Sought: which of 11 crystals of three elements has a minimum direct gap of 4.88 eV, within 0.20 eV. The minimum direct gap is calculated with r2SCAN-L in VASP 6.6.1, one candidate at a time.

The candidates and their mean nearest-neighbour distance, taken from earlier calculations:

```
candidate,mean nearest-neighbour distance (Å)
B2SbAs (Cm),2.13
B5As4P (R3m),2.04
CaSnF6 (Fm-3m),2.01
MgTiN2 (P3m1),2.02
Lu2Si2O7 (C2/m),1.73
MgHfN2 (P3m1),2.07
Li3VO4 (I-42m),1.81
Sr2SeS (R-3m),3.05
SbNO (I2_12_12_1),1.95
GePbP2 (I-42d),2.49
LuSc3N4 (P-43m),2.13
```

The choice was guided by earlier results for crystals of three elements: where the mean nearest-neighbour distance is larger, the minimum direct gap is mostly smaller.

A first calculation, for LuSc3N4, gives 2.49 eV.

The result is too low, so a crystal with a smaller mean nearest-neighbour distance is taken next: Lu2Si2O7, with 1.73 Å. It gives 4.91 eV.

With this, a crystal matching the target of 4.88 eV is identified. The search ends here.